## A search among crystals that contain oxygen for a given density

Target: a density of 8.8 g/cm³, within 0.1 g/cm³. Candidates: 14 crystals that contain oxygen. Method: rev-vdW-DF2 in Quantum ESPRESSO 7.5, one candidate per run. For each candidate, the known mean atomic mass is given below.

```
candidate  structure  mean atomic mass (u)
Co2SeSO        P-6m2                 48.98
ZnSnO2          P4mm                 54.02
CdH2O2         P-3m1                 29.28
GeSnO2          P4mm                 55.83
ZnCdO2        P4/mmm                 52.45
ZnO        rock salt                 40.69
ZnPbO2          P4mm                 76.14
TaPb2BiO6       Pmm2                 90.03
Ga2SeSO        P-6m2                 53.30
SnPbCO          P3m1                 88.48
CdSn3O4           Cm                 66.57
LiPO3            R3m                 17.18
PbTiO3          P4mm                 60.61
GeSn3O4           Cm                 61.59
```

The choice follows a trend from earlier results for crystals that contain oxygen: where the mean atomic mass is higher, the density is mostly higher.

The first candidate is LiPO3. Its density comes out at 1.8 g/cm³. Below the target, the search moves to a higher mean atomic mass and takes TaPb2BiO6 (90.03 u). This gives 8.8 g/cm³. The result is close enough to 8.8 g/cm³, so this is the crystal looked for.